This search looks for the biaxial strain in the (001) plane at which the effective hole mass of ZrSi2GeO8 (C2/m) comes to 1.576 mₑ, within 0.008 mₑ, using r2SCAN in VASP 6.6.1. The search is limited to the settings 0, +0.8, +1.6 and +2.4 %.

Starting at 0 %, the calculation gives 1.510 mₑ.

An extreme setting gives the first value, and that value is too low. The search therefore continues on the one remaining side with +1.6 %, which returns 1.550 mₑ.

A linear estimate from the last two runs puts the target near +2.64 %. We run at +2.4 %, the closest available setting, and obtain 1.591 mₑ.

Between +1.6 % and +2.4 % there is no further setting, and the target of 1.576 mₑ sits between their results. Neither is within the tolerance. The search reports +2.4 % as the closest, at 1.591 mₑ, and estimates by a straight line that the target lies near +2.11 %.